Search over biaxial strain in the (001) plane for the target strain normal to the plane of HfTi4C2N3 (Imm2)

Target: a strain normal to the plane of 0.621 % for HfTi4C2N3 (Imm2), tolerance 0.100 %. Variable: biaxial strain in the (001) plane. Calculations: PBE in VASP 6.6.1. Only the settings -2, -1, +1 and +2 % can be run.

The search starts at +2 %, which gives -1.003 %. A crystal that is stretched in a plane usually gets thinner across it. With the value too low, this points to -1 % as the next setting. Result: 0.560 %. This satisfies the tolerance, so no further runs are needed. Total: two runs.